## Setting the minimum optical phonon frequency of Sn2CO2 (single layer) through the biaxial strain in its plane

For Sn2CO2 (single layer), the aim is to find the biaxial strain in its plane at which the minimum optical phonon frequency becomes 111.18 cm⁻¹, within 0.50 cm⁻¹. This was done with PBEsol, using GPAW 26.7.0. I should say that runs are possible at 0, +1.5, +3 and +6 % and at nothing in between.

At +3 %, the first calculation gave 113.37 cm⁻¹. This is above the target, but a single run doesn't show which way to move. A second run at +1.5 % gave 110.97 cm⁻¹. This result is close enough to 111.18 cm⁻¹, so no further runs are needed. The search took two runs in total.